Among 13 chlorine-doped crystals, one with a change in volume per atom of -1.61 %, within 0.20 %, is wanted. Calculations with PBEsol in VASP treat one candidate at a time. The following table gives the distance to the site's neighbours of the candidates. The values come from earlier calculations.

```
candidate	crystal structure	defect	mean distance to neighbours (Å)
Ba3Zr2O7	I4/mmm	Cl-doped, cell of 24 atoms	2.4363
Zr3CN2	P-6m2	Cl-doped, cell of 36 atoms	2.4923
NaInS2	R-3m	Cl-doped, cell of 28 atoms	2.8650
SrTiO3	P4/mbm	Cl-doped, cell of 30 atoms	2.3450
CdHgTeS	P3m1	Cl-doped, cell of 32 atoms	2.9015
ZrSiS	P4/nmm	Cl-doped, cell of 24 atoms	2.7277
Si2SnO6	C2	Cl-doped, cell of 36 atoms	2.2486
LaTe	rock salt	Cl-doped, cell of 32 atoms	3.0733
NbN	NiAs type	Cl-doped, cell of 36 atoms	2.3501
Zn2Hg2SeS3	P3m1	Cl-doped, cell of 32 atoms	2.8345
ReW2O9	Cmmm	Cl-doped, cell of 24 atoms	2.4764
Ga3InCd2O8	R-3m	Cl-doped, cell of 28 atoms	2.5328
MgZnS2	P-4m2	Cl-doped, +1.5% biaxial strain in the (001) plane, cell of 32 atoms	2.6248
```

Among chlorine-doped crystals, a larger distance to the site's neighbours has in earlier results mostly gone together with a smaller change in volume per atom. The search draws on this tendency.

Starting with Cl-doped Zn2Hg2SeS3, we obtain 2.71 %. Since the value is too high, the next candidate should have a larger distance to the site's neighbours. For Cl-doped LaTe (3.0733 Å), the result is -1.49 %. This value is close enough to the target of -1.61 %. The search among the crystals ends here.